# Searching crystals that contain arsenic for a chosen minimum direct gap

One by one, 8 crystals that contain arsenic are calculated with HSEsol in VASP 6.6.1, with the goal of finding a minimum direct gap of 1.8 eV within 0.1 eV. Before these calculations, the crystal structures had been relaxed with LDA.

We start from the mean atomic mass of the candidates, which is known and listed here.

| candidate | mean atomic mass (u) |
|---|---|
| In4As3P (P-43m) | 89.4 |
| Al3In2As5 (R3m) | 68.5 |
| Al3Sb2As (I-4m2) | 66.6 |
| Ga3Sb2As (I-4m2) | 87.9 |
| In2AsP (P3m1) | 83.9 |
| GaInAsP (P3m1) | 72.6 |
| GaIn3As4 (P-43m) | 89.2 |
| Al2AsP (P3m1) | 40.0 |

Within crystals that contain arsenic, earlier results link a higher mean atomic mass to a smaller minimum direct gap in most cases, which offers a guide for the search.

Starting with GaInAsP, we obtain a minimum direct gap of 1.2 eV. Since the value is too low, we move to a crystal with a lower mean atomic mass, namely Al3Sb2As at 66.6 u. Its result is 1.6 eV. Being below the target, this result leads us to Al2AsP, which has a lower mean atomic mass of 40.0 u. The calculation returns 2.8 eV. Taken together, the results so far and the rule that guided the search place the wanted crystal at a mean atomic mass between 40.0 u and 66.6 u. None of the untried candidates falls in that range, so the search ends here without a match. The closest result came from Al3Sb2As, with 1.6 eV.